Our goal is a volume per atom of 8.540 Å³ for H11C16N3 (P-1), within 0.060 Å³, and the setting we can change is the pressure. We find it by running rVV10 calculations in the unnamed plane-wave code. The settings available to us are limited to 0, 1, 2 and 3 GPa, so the search has to stay within these values.

The search starts at 0 GPa, where the result is 9.498 Å³.

The value so far is too high. We know that pressure lowers the volume per atom, so the next setting should lie on the side this points to. We try 2 GPa, which gives 8.578 Å³. This is close enough to the target of 8.540 Å³, so the search ends after two runs.